For Al2InN3 (P3m1), I look for the biaxial strain in the (0001) plane at which the mean nearest-neighbour distance comes to 1.8981 Å, within 0.0010 Å, using PBEsol in VASP. I can run the calculations at -4.5, -3, -1.5 and 0 % and at no other settings.

At 0 %, the first run comes out at 1.9221 Å. At this point the result is too high, and stretching a crystal usually moves its atoms apart. That points to -3 %, and the run there gives 1.9068 Å. A straight line through the last two runs reaches the target at about -4.7 %. The nearest setting available is -4.5 %, and it gives 1.8987 Å. That is within the tolerance, and the search stops here.

Here are all of those runs in one table, in the order I made them.

| strain (%) | mean nearest-neighbour distance (Å) |
|---|---|
| 0 | 1.9221 |
| -3 | 1.9068 |
| -4.5 | 1.8987 |